## Finding the biaxial strain in the (0001) plane that gives Ru6SiGe2 (P-6) a chosen density

The density of Ru6SiGe2 (P-6) is to be brought to 10.371 g/cm³, within 0.010 g/cm³, by a suitable choice of biaxial strain in the (0001) plane. The calculations use PET-OMAD-S in UPET. Only the settings -1, -0.5, 0, +0.5 and +1 % are available for runs.

The search starts at 0 %, with a result of 10.460 g/cm³. Here the value is too high, and stretching a crystal usually lowers its density. This points to +1 % as the next setting, which yields 10.366 g/cm³.

The result lies within the tolerance, and the search stops here. Between the runs, the value would equal 10.371 g/cm³ at roughly +0.947 %.